### Search over biaxial strain in the (010) plane for a target density in TiO2 (P2_1/c)

For TiO2 (P2_1/c) we set out to find the biaxial strain in the (010) plane at which its density reaches 4.363 g/cm³, within 0.006 g/cm³, by calculation with revPBE in SIESTA. The calculations could only be carried out at -1.5, -1, -0.5 and 0 %, so the answer has to be read from these settings.

The search opened with a run at 0 %, which gave 4.346 g/cm³. The value obtained so far was too low, and since stretching a crystal usually lowers its density, the search moved to -0.5 %, which gave 4.376 g/cm³. The search ended without a setting that meets the tolerance. The target of 4.363 g/cm³ lies between the results for the neighbouring settings -0.5 % and 0 %, but neither comes close enough, and the nearer of the two is -0.5 % with 4.376 g/cm³. A straight line between the two results reaches the target at about -0.28 %.